## Finding the biaxial strain in the (0001) plane at which NiCl2 (R-3m) reaches a given maximum zone-centre phonon frequency without LO shift

For NiCl2 (R-3m), the maximum zone-centre phonon frequency without LO shift depends on the biaxial strain in the (0001) plane. The aim is a maximum zone-centre phonon frequency without LO shift of 266.9 cm⁻¹, within 0.5 cm⁻¹. We calculate it with PBE+D3(BJ) in VASP. Only the settings -4.5, -3, -1.5 and 0 % can be computed. Values between them are not available.

The first setting is 0 %. It gives 261.9 cm⁻¹. The value from the first run is too low. That run used the outermost setting, so nothing lies further in that direction. We therefore turn to -3 %, and obtain 266.8 cm⁻¹. The target of 266.9 cm⁻¹ is thus met. The search required two runs.